Searching among crystals that contain indium for a wanted effective electron mass

This section searches 10 crystals that contain indium for one with an effective electron mass of 0.053 mₑ. A deviation of 0.010 mₑ is allowed. Each candidate is calculated separately with PBE in SIESTA. For each candidate, the band gap is already known from earlier work. The table shows these values.

| candidate | band gap (eV) |
|---|---|
| Cs2AlInBrCl5 (I4mm) | 2.6 |
| YAlInN3 (P2_1) | 2.0 |
| GaInN2 (Pmc2_1) | 0.4 |
| In2PCl (Pmn2_1) | 0.5 |
| Sc2Ga3InN6 (Cm) | 1.1 |
| Ga2In2SiO8 (C2/m) | 1.4 |
| AlGaInAs3 (Imm2) | 0.4 |
| YSc2InN4 (R-3m) | 0.7 |
| Sc2GaInO6 (P-3m1) | 1.9 |
| YScInN3 (P3m1) | 1.2 |

We use a trend to guide the search. For crystals that contain indium, earlier results link a larger band gap to a larger effective electron mass in most cases.

For the first run, I chose YScInN3. Its calculated effective electron mass is 0.460 mₑ. The value lies above the target. A crystal with a smaller band gap is therefore next. This is GaInN2, at 0.4 eV. The result is 0.058 mₑ. This crystal meets the target. No further candidates need to be checked.